The aim here is to find the share of Zr replaced by Ti at which the lattice parameter c of Zr2HfCN2 (I4mm) reaches 13.9081 Å, within 0.0300 Å. The calculations use PBE in VASP 6.6.1. Calculations were possible only at 0, 25, 50, 75 and 100 %.

The first run, at 75 %, gives 13.4047 Å.

That is too low, and one run does not tell us which way to go, so a second run follows at 25 %. It gives 13.7082 Å.

That moved in the right direction, though not far enough. The next run is further on, at 0 %, with 13.8882 Å.

The result is within the tolerance, so the search is complete after three runs in total.